### Identifying a crystal among crystals of space group F-43m with a required density

The aim is to find, among 14 crystals of space group F-43m, a crystal whose density is 10.195 g/cm³ to within 0.200 g/cm³. Candidates are calculated one after another using CHGNet 0.3.0 in the chgnet package. Each candidate is listed below together with its known mean atomic mass.

| candidate | mean atomic mass (u) |
|---|---|
| CaCdCo4O8 | 37 |
| BaSrFeBiO6 | 59 |
| CsRbSiF6 | 40 |
| SrFeSnBiO6 | 57 |
| TiZn4SiO8 | 33 |
| Li2InPd | 59 |
| Ni4SiGeO8 | 33 |
| NaLuCo4O8 | 40 |
| MgCdCo4O8 | 36 |
| LuNi4Sn | 88 |
| CoCuRh4O8 | 47 |
| AlNi2Ag | 63 |
| SrFePbBiO6 | 66 |
| GdInPt4 | 175 |

In earlier results for crystals of space group F-43m, the mean atomic mass and the density mostly rise together, so that a higher mean atomic mass tends to accompany a higher density. This informs the choice of candidate. The search starts with AlNi2Ag, and the result is 8.002 g/cm³. The result is too low, so a crystal with a higher mean atomic mass is taken next: SrFePbBiO6, with a mean atomic mass of 66 u. It gives 7.784 g/cm³. The value for SrFePbBiO6 runs counter to the rule of thumb, moving away from the target. Mean atomic mass is therefore not the sole guide, and further candidates are considered. Being too low, the last result points to a higher mean atomic mass. LuNi4Sn, with 88 u, is calculated next and gives 10.313 g/cm³. This crystal therefore meets the requirement, and the search concludes after three runs.